We run UPET 0.3.1 with PET-OMAD-S on Si2Ge (Cm) and change the strain along [010] under uniaxial stress until the mean nearest-neighbour distance lands on 2.3651 Å, within 0.0006 Å. Here the calculations cover -2, -1, 0, +1 and +2 % and no other settings.

The first run, at 0 %, gives 2.3688 Å. Right now we are too high. Here the physics helps: stretching a crystal usually moves its atoms apart. That points us to -2 %, which gives 2.3613 Å. A straight line through the last two runs hits the target at about -1.0 %. The nearest setting we can use is -1 %, and it gives 2.3654 Å. We now hit 2.3651 Å within the tolerance, which finishes the search after three runs.